Which biaxial strain in the (001) plane sets the density of La2Sc2SiSn (I4mm) to a given value

Question: at what biaxial strain in the (001) plane does the density of La2Sc2SiSn (I4mm) reach 5.10 g/cm³, within 0.01 g/cm³? I answered this with PBE calculations in CP2K. The setting can only take the values -0.5, 0, +0.5 and +1 %.

First run, at 0 %: 5.13 g/cm³. Current result: too high. Stretching a crystal usually lowers its density, so the correction points one way, and +0.5 % is the next run. It gives 5.10 g/cm³. That is within the tolerance of the target, so the search stops here after two runs.